## Finding a target formation energy among crystals that contain lead

The question here is which of 11 crystals that contain lead reaches a formation energy of −2.7814 eV/atom, within 0.0900 eV/atom. Candidates are calculated one after the other with r2SCAN, using the unnamed plane-wave code. Previous calculations provide the mean nearest-neighbour distance of each candidate. They are summarised in the table below.

| candidate | structure | mean nearest-neighbour distance (Å) |
|---|---|---|
| ZnPbSeS | P4/mmm | 2.7797 |
| SrCuPbO3 | C2/c | 2.1417 |
| HgPb2Cl6 | I4/mmm | 2.7404 |
| CaZr2PbO6 | Cmmm | 2.1859 |
| GePbTeSe | P4/mmm | 3.0262 |
| Ag2PbO2 | I4_1/amd | 2.1650 |
| HgPb2F6 | I4/mmm | 2.3249 |
| SrCu2Pb3O6 | C2 | 2.1542 |
| ZrHf2Pb3O9 | Pmm2 | 2.1349 |
| CdPb2Cl6 | I4/mmm | 2.7342 |
| HgPb3S4 | P-43m | 2.6930 |

Earlier results for crystals that contain lead show that those with a larger mean nearest-neighbour distance mostly have a higher formation energy. This guides the choice of candidates.

1. The search begins with HgPb3S4, which gives −0.3604 eV/atom.
2. That is above the target. The next candidate therefore has a smaller mean nearest-neighbour distance: ZrHf2Pb3O9, at 2.1349 Å, which gives −2.7353 eV/atom.

This crystal fits the search, and no further candidates are needed.